### On the choice of share of Al replaced by In for a given lattice parameter c of AlN (wurtzite)

At what share of Al replaced by In does AlN (wurtzite) attain a lattice parameter c of 4.9565 Å, to within 0.0400 Å? Calculations with r2SCAN in the unnamed plane-wave code are used to answer this. Calculations are available only at the following settings: 0, 16.7, 66.7, 83.3 and 100 %.

The initial setting is 16.7 %. This gives 5.1027 Å.

As the result exceeds the target and its dependence on the setting is not yet known, a second point is taken at 0 %, which gives 4.9785 Å.

With this result inside the tolerance, the search is complete after two runs.